# GeSb2Se4 (I-4m2): the pressure required for a given lattice parameter a

For GeSb2Se4 (I-4m2), the pressure was sought at which the lattice parameter a equals 5.689 Å, within 0.002 Å. The answer was obtained from PET-MAD-S 1.6 calculations in UPET. Runs can only be carried out at the following settings: 0, 0.5, 1 and 1.5 GPa.

At 1.5 GPa, the first run gave 5.674 Å. The run so far gave a value that is too low, and pressure usually shortens the lattice parameters. This points towards 1 GPa, which was run next and gave 5.689 Å. With this result the target of 5.689 Å is reached within the tolerance, and the search was ended after two runs.